Out of 14 crystals of four elements, which one has a density of 4.0 g/cm³ (within 0.3 g/cm³)? To find out, we calculated the density for the candidates one after the other, using r2SCAN in the unnamed code.

We already have the mean atomic mass for all candidates. It is given in the following table.

| candidate | mean atomic mass (u) |
|---|---|
| Y2CdSiO6 (R-3) | 41 |
| LaTi2BiO6 (R32) | 54 |
| Ga3In3Sb2As4 (Cm) | 91 |
| LuScTa2O8 (I-4m2) | 59 |
| GaCdAsS (R3m) | 72 |
| Zr2HfSi3O12 (P2) | 35 |
| Al3GaSb3P (R3m) | 68 |
| LaNbPb2O6 (Pmm2) | 74 |
| ZrTiTa2W2 (Pmma) | 145 |
| HfTaNb2N4 (P4mm) | 75 |
| RbCa2AsSe (I-4m2) | 64 |
| AlRhRuMo (P4mm) | 82 |
| TiFeCu2Se4 (I-42m) | 68 |
| CaGaAsO (P6_3mc) | 50 |

For crystals of four elements, a higher mean atomic mass usually goes along with a higher density, based on earlier results. This helped us choose the next candidate. The first candidate is LaNbPb2O6, and its density comes out as 7.0 g/cm³. Since this is too high, the next candidate should have a lower mean atomic mass. We chose CaGaAsO (50 u) and got 4.4 g/cm³. Following a straight line through the last two points, the target should be at a mean atomic mass of roughly 46 u. Y2CdSiO6 (41 u) is the closest remaining candidate, and it gives 5.9 g/cm³. This goes against the rule of thumb: Y2CdSiO6 takes us further from the target. Clearly the mean atomic mass does not decide everything, so we continued. To lower the result, the search moves to a lower mean atomic mass: Zr2HfSi3O12, with 35 u, gives 3.8 g/cm³. The result for Zr2HfSi3O12, 3.8 g/cm³, is within the tolerance, so Zr2HfSi3O12 is our answer. The search took four runs.